# Looking through crystals of four elements for the right transverse speed of sound

Which of these 14 crystals of four elements has a transverse speed of sound of 2.26 km/s, within 0.06 km/s? We calculate the transverse speed of sound one candidate at a time with PET-OMAD-S+D3(BJ) in UPET.

The table below collects the mean nearest-neighbour distance of each candidate, taken from earlier calculations.

```
candidate	structure	mean nearest-neighbour distance (Å)
CaMgPb2P4	I-4	2.5766
In6SbAs2P3	P31m	2.5627
Mg5Te2Se2S	Imm2	2.5609
AlIn2AsP2	P3m1	2.4677
Cd6TeSe3S2	P3m1	2.5712
ScGa2In3P6	Cm	2.4124
AlGa3BiAs3	Amm2	2.4612
LiInCd2Se4	I-42m	2.5182
Mg3Zn2Cd3S8	Pm	2.3756
Al5Ga2In3As10	Pm	2.4539
GaB2Sb2As	Imm2	2.1815
Li2BiAsO6	R3	1.9240
InCd2AgSe4	I-42m	2.5843
YScGa2N4	R-3m	2.1862
```

Previous calculations on crystals of four elements show a pattern: where the mean nearest-neighbour distance is larger, the transverse speed of sound is mostly lower. This steers our choice. Starting with Li2BiAsO6, we get a transverse speed of sound of 2.51 km/s. That is too high, so we moved to a crystal with a larger mean nearest-neighbour distance: GaB2Sb2As, at 2.1815 Å. It gives 3.08 km/s. For GaB2Sb2As the result moved away from the target, which shows that the mean nearest-neighbour distance alone does not settle it. The search continues. To bring the value down to the target, we chose a crystal with a larger mean nearest-neighbour distance, namely Al5Ga2In3As10 at 2.4539 Å. The result is 2.55 km/s. The result is above the target, so the next pick has a larger mean nearest-neighbour distance. That is Mg5Te2Se2S, with 2.5609 Å, and it gives 1.78 km/s. The straight line through the last two results reaches the target at a mean nearest-neighbour distance of about 2.4942 Å, so LiInCd2Se4, with 2.5182 Å, is next. It comes out at 1.59 km/s. The rule of thumb did not hold for LiInCd2Se4, whose result is further from the target. Other factors besides the mean nearest-neighbour distance play a part, so we keep going. Since we fell short, the next candidate is AlGa3BiAs3, whose mean nearest-neighbour distance is smaller at 2.4612 Å. It comes out at 2.23 km/s. That matches the target of 2.26 km/s, so this crystal is our answer and the search is done.